### Finding the biaxial strain in the (0001) plane at which Pb3TeSe2 (P-3m1) reaches a target mean nearest-neighbour distance

The question is which biaxial strain in the (0001) plane gives Pb3TeSe2 (P-3m1) a mean nearest-neighbour distance of 3.075 Å, with a tolerance of 0.001 Å. PBEsol calculations in Quantum ESPRESSO settle it. Only the settings -1.5, -0.75, 0, +0.75 and +1.5 % are available for calculation, and no values in between can be run.

A first run at 0 % yields 3.083 Å. It is known that stretching a crystal usually moves its atoms apart. Because the current value is too high, the next run used −1.5 % and obtained 3.069 Å. By a straight line through the last two runs, the target lies at about −0.86 %. Taking the nearest setting, −0.75 %, the result is 3.076 Å. Since the result is within the tolerance, the search ends.